### Finding the strain along [0001] under uniaxial stress that gives YNbSN2 (P-6m2) a chosen maximum zone-centre phonon frequency without LO shift

For YNbSN2 (P-6m2), what strain along [0001] under uniaxial stress gives a maximum zone-centre phonon frequency without LO shift of 797.5 cm⁻¹ within 0.4 cm⁻¹? Calculations with PBEsol, done in VASP, will tell us. Runs were not possible at arbitrary settings. We could use -0.5, 0, +0.5 and +1 % and no others.

To start, we try 0 %, which gives 803.3 cm⁻¹. That is higher than we want. One run alone does not show which way the setting should change, so a second run follows at +1 %, giving 797.6 cm⁻¹. This meets the target within the tolerance, and the search stops here. All together, two runs were made.